From 14 crystals of three elements, find one with a longitudinal speed of sound of 4.62 km/s, to within 0.20 km/s. Candidates are calculated singly with MACE-MPA-0 in MACE.

Given data: the mean nearest-neighbour distance of every candidate, taken from earlier calculations.

```
candidate,structure,mean nearest-neighbour distance (Å)
Ta2VC3,P-3m1,2.176
Al4AsP3,Amm2,2.388
Hf2GeN4,P2_1/m,1.953
B2SeC,I-42d,1.795
NiIr2Ru,P3m1,2.599
Zr2SiN3,P-3m1,2.142
InAlSb2,R3m,2.725
Ti2MoN3,Immm,2.105
MnFeNi6,Fm-3m,2.517
Zr2SeC,P6_3/mmc,2.461
CrMoC2,P4/mmm,2.111
Lu3ScS4,Pm-3m,2.680
Fe5Ni4Pt3,Pm,2.592
In4As3P,Pc,2.628
```

Among crystals of three elements, a larger mean nearest-neighbour distance has mostly gone with a lower longitudinal speed of sound in earlier results, so the search uses this as a guide.

1. Candidate one, NiIr2Ru, has a longitudinal speed of sound of 5.51 km/s.
2. Since the value is too high, the search moves to a larger mean nearest-neighbour distance. The choice is InAlSb2 (2.725 Å), which gives 3.82 km/s.
3. Next comes Lu3ScS4, whose mean nearest-neighbour distance of 2.680 Å is nearest to 2.665 Å, where a straight line through the last two results reaches the target. It gives 4.76 km/s.

The search therefore ends here, after three runs, with the crystal that reaches 4.62 km/s.